Among 11 crystals of four elements, one with an effective hole mass of 0.322 mₑ (tolerance 0.080 mₑ) is sought. Candidates are calculated one after the other with r2SCAN in VASP.

For each candidate, the band gap is already known from previous calculations. The values are:

| candidate | structure | band gap (eV) |
|---|---|---|
| ZrHf2TiO8 | C2/m | 2.9 |
| ScAl2GaN4 | Cm | 3.5 |
| Y2ScInN4 | R3m | 1.2 |
| Zn2Al3InO8 | R-3m | 3.5 |
| Ti2SiGeO8 | Immm | 1.6 |
| Cs3RbGa4S8 | C2 | 3.7 |
| ScAl3Ga4N8 | Pm | 3.2 |
| RbCa4AsO3 | P-6m2 | 1.7 |
| GaBSbP | P3m1 | 0.9 |
| Ga3In3As5P | Pmm2 | 0.4 |
| Sr3HfTiO7 | I4mm | 2.3 |

For crystals of four elements, previous results indicate that the effective hole mass is mostly larger where the band gap is larger. This trend is used to choose candidates. The search begins with Zn2Al3InO8. Its calculated effective hole mass is 1.765 mₑ. That is above the target, so we choose Ti2SiGeO8, whose band gap of 1.6 eV is smaller. It gives 1.669 mₑ. Since the value is too high, the next candidate is Ga3In3As5P, with a smaller band gap of 0.4 eV. Its result is 0.082 mₑ. From a linear estimate through the last two results, the target lies near a band gap of 0.6 eV. The closest remaining candidate is GaBSbP, at 0.9 eV, which gives 0.233 mₑ. Following a straight line through the last two results, the target should lie near a band gap of 1.2 eV. The closest remaining candidate, Y2ScInN4 at 1.2 eV, gives 0.445 mₑ. According to the search rule and the results of the five runs made so far, the wanted band gap lies between 0.9 eV and 1.2 eV. None of the crystals not yet tried lies in that range. The search therefore ends without a match, the closest result being that of GaBSbP at 0.233 mₑ.